**Finding the biaxial strain in the (11-20) plane at which Pr2O3 (P-3m1) reaches a target volume per atom**

Exercise: at which biaxial strain in the (11-20) plane does the volume per atom of Pr2O3 (P-3m1) reach 14.07 Å³, within 0.04 Å³? Calculations with PBEsol in VASP 6.6.1 answer this. The available settings are limited to -3.6, -2.4, -1.2 and 0 %.

At 0 %, the first run gives 14.50 Å³. With the value too high and given that stretching a crystal usually gives it more volume, the search moves to −1.2 %. Result: 14.32 Å³.

By a straight line through the last two runs, the target lies at about −2.9 %. Running −2.4 %, the closest available, yields 14.14 Å³. Not far enough yet. The next run, further along at −3.6 %, gives 13.96 Å³. The target 14.07 Å³ falls between the results for the adjacent settings −3.6 % and −2.4 %, and neither lies within the tolerance. The closest result is 14.14 Å³, for −2.4 %. A linear estimate gives about −2.9 %.

The table below collects each run in turn, from first to last.

```json
[
  {"strain (%)": 0, "volume per atom (Å³)": 14.50},
  {"strain (%)": -1.2, "volume per atom (Å³)": 14.32},
  {"strain (%)": -2.4, "volume per atom (Å³)": 14.14},
  {"strain (%)": -3.6, "volume per atom (Å³)": 13.96}
]
```